The task: find, among 11 crystals that contain antimony, a crystal whose maximum zone-centre phonon frequency without LO shift comes within 20.00 cm⁻¹ of 170.84 cm⁻¹. SevenNet computes one candidate after the other with SevenNet-l3i5.

Below, each candidate appears with its known mean atomic mass.

```
candidate	structure	mean atomic mass (u)
Zr6AlSb	C2/m	87.0
Cu6SnSb	P4/mmm	77.7
YSb	rock salt	105.3
AlGa2Sb2As	P3m1	80.8
NiSb	NiAs type	90.2
Pt4Bi7Sb	R3	197.1
B5SbAs4	R3m	47.5
Na2Ca6BiSbO12	R-3	36.8
Sr2BiSbO6	C2/m	60.2
AlIn2SbAs2	Imm2	88.0
Cu5Ag7Sn3Sb	Pmm2	96.9
```

Among crystals that contain antimony, a higher mean atomic mass mostly goes with a lower maximum zone-centre phonon frequency without LO shift, according to earlier results. The search uses this to pick its next candidate.

First up is AlIn2SbAs2, yielding 317.01 cm⁻¹. That is too high, so we pick a crystal with a higher mean atomic mass: YSb, with 105.3 u. It gives 121.22 cm⁻¹. A linear estimate from the last two results points to a mean atomic mass near 100.9 u. The closest candidate left is Cu5Ag7Sn3Sb, at 96.9 u, which yields 163.27 cm⁻¹. This crystal fits the target, and the search finishes after three runs.